Among 12 crystals of three elements, which has a mean nearest-neighbour distance of 1.898 Å? We accept a deviation of 0.030 Å. The mean nearest-neighbour distance comes from PET-OMat-S+D3(BJ) calculations in UPET, one candidate at a time.

We already have the mean atomic mass for all candidates. The table lists it.

| candidate | mean atomic mass (u) |
|---|---|
| W3MoS8 (P-6m2) | 75 |
| Al3InN4 (Cmmm) | 31 |
| Al8Se5S3 (Pm) | 44 |
| Si7SnC8 (R3m) | 26 |
| SrZrO3 (Imma) | 45 |
| Al6PN5 (P-6m2) | 22 |
| BaAg2S2 (P-3m1) | 83 |
| SiGe5P8 (Cc) | 46 |
| In4Sb3As (Amm2) | 112 |
| Au2WS4 (P-42m) | 101 |
| HfSn3Se8 (P-3m1) | 97 |
| ZnCdTe2 (P-4m2) | 108 |

In crystals of three elements, a higher mean atomic mass tends to come with a larger mean nearest-neighbour distance. Earlier results show this, and it steers the next pick.

We start with SiGe5P8, which gives 2.296 Å. We need to come down, so we choose Al6PN5, whose mean atomic mass is lower, at 22 u. This gives 1.904 Å. The target was 1.898 Å, and this crystal meets it. We stop after two runs.